## Finding the share of Hf replaced by Nb at which HfSi (Pnma) reaches a target lattice parameter c

We determine at what share of Hf replaced by Nb the lattice parameter c of HfSi (Pnma) comes to 5.2251 Å within a tolerance of 0.0020 Å. The calculations are carried out with PBE in the unnamed code. The setup permits computations at 0, 6.25, 12.5 and 25 %, and no further settings are included in the series.

We begin at 25 %, where the calculation yields 5.2043 Å.

With the first run placed at the outermost setting and its result below the target, every remaining candidate lies on one side. The next step is 6.25 %, and it gives 5.2398 Å.

From a straight line through the last two points, the target should lie at about 14.0 %. The closest setting that can be used is 12.5 %, which yields 5.2242 Å.

Since this falls inside the tolerance, the search ends, after three runs in total.